Which of 12 crystals that contain niobium has a longitudinal speed of sound of 6.13 km/s, within 0.08 km/s? The longitudinal speed of sound is calculated for one candidate at a time with r2SCAN in the unnamed plane-wave code. From earlier calculations, the candidates have the following mean nearest-neighbour distances:

| candidate | mean nearest-neighbour distance (Å) |
|---|---|
| HfNbCN (P4/mmm) | 2.25 |
| TaNb2CN2 (P-6m2) | 2.22 |
| NbAlC2 (P3m1) | 2.05 |
| TaNbP2 (P-6m2) | 2.54 |
| TaNb2 (cubic Laves) | 2.85 |
| ZrNbMo2 (Heusler) | 2.83 |
| ZrNbSi2 (R-3m) | 2.61 |
| Nb4W5 (P-3m1) | 2.75 |
| NaNbO3 (R3c) | 1.99 |
| Nb2RuMo (P4/mmm) | 2.76 |
| NaLiNb2O6 (R3) | 1.96 |
| NbC (zinc blende) | 2.09 |

The choice follows a trend from earlier results for crystals that contain niobium: where the mean nearest-neighbour distance is larger, the longitudinal speed of sound is mostly lower. The first calculation, for NaNbO3, gives a longitudinal speed of sound of 6.44 km/s. This is too high, so the next candidate has a larger mean nearest-neighbour distance: NbC, at 2.09 Å. It gives 7.18 km/s. The rule of thumb fails for NbC, whose result is further from the target. Since the mean nearest-neighbour distance does not tell the whole story, the search continues. To bring the value down, the next choice has a larger mean nearest-neighbour distance: TaNbP2, with 2.54 Å, giving 6.49 km/s. By a linear estimate, the target corresponds to a mean nearest-neighbour distance of about 2.77 Å. The next candidate is Nb2RuMo, nearest at 2.76 Å, which gives 6.14 km/s. The result meets the target, so this crystal ends the search.